This section searches 8 crystals of space group I4mm for an elastic constant C44 of 29.75 GPa, with a tolerance of 5.00 GPa. Each candidate is calculated in turn with PET-OMAD-S using UPET. Earlier calculations give the mean nearest-neighbour distance of each candidate, listed in the following table.

```
candidate   mean nearest-neighbour distance (Å)
Ti2NbCN2                                   2.10
SrPdGe3                                    2.65
Cs2GeI5Br                                  2.97
Hf2NbCN2                                   2.22
ZrHf2C2N                                   2.28
Hg4PbSe2S3                                 2.66
Zr2NbCN2                                   2.23
TiTaVC3                                    2.08
```

For crystals of space group I4mm, earlier results indicate that the mean nearest-neighbour distance and the elastic constant C44 mostly move in opposite directions: a larger mean nearest-neighbour distance tends to accompany a smaller value of elastic constant C44. The choice of candidates follows this.

1. For Cs2GeI5Br, the first candidate, the calculation gives 6.44 GPa.
2. This result is too low, so the next candidate has a smaller mean nearest-neighbour distance: Hg4PbSe2S3, with 2.66 Å. It gives 16.52 GPa.
3. A straight line through the last two results places the target at a mean nearest-neighbour distance of about 2.25 Å. Of the remaining candidates, Zr2NbCN2 comes closest with 2.23 Å, and it gives 116.60 GPa.
4. The last two results, joined by a straight line, point to a mean nearest-neighbour distance of about 2.60 Å. SrPdGe3, with 2.65 Å, is the closest remaining candidate and gives 32.73 GPa.

This crystal matches the target 29.75 GPa, so the search stops here after four runs.